Search among crystals that contain gallium for a target mean nearest-neighbour distance

The aim was to find which of 11 crystals that contain gallium had a mean nearest-neighbour distance of 2.46 Å, within 0.01 Å. The mean nearest-neighbour distance was calculated for one candidate at a time with SevenNet-l3i5+D3(BJ) in SevenNet.

The table below gives the known mean atomic mass of each candidate.

```
candidate	mean atomic mass (u)
GaInO3 (R3)	46.5
Ga6TeSe5 (Cm)	78.4
Al4GaP5 (I-4)	33.3
Ga2SbAs (P-4m2)	84.0
Al4GaAs4P (I-4)	50.8
GaSe (P6_3/mmc)	74.3
AlGa2InSbAs3 (Cm)	78.5
AlGa10InAs2P10 (P1)	54.1
GaIn5Se5S (P3m1)	89.2
AlGaAsP (Pmm2)	50.7
AlGa6InAs6P2 (Cm)	67.0
```

Earlier results for crystals that contain gallium showed that those with a higher mean atomic mass mostly had a larger mean nearest-neighbour distance. This guided the choice of candidates.

The first calculation, for GaIn5Se5S, gave a mean nearest-neighbour distance of 2.61 Å. This was too high, so a crystal with a lower mean atomic mass came next: GaSe, with a mean atomic mass of 74.3 u. It gave 2.46 Å. With this, the crystal matching 2.46 Å had been found, after two runs.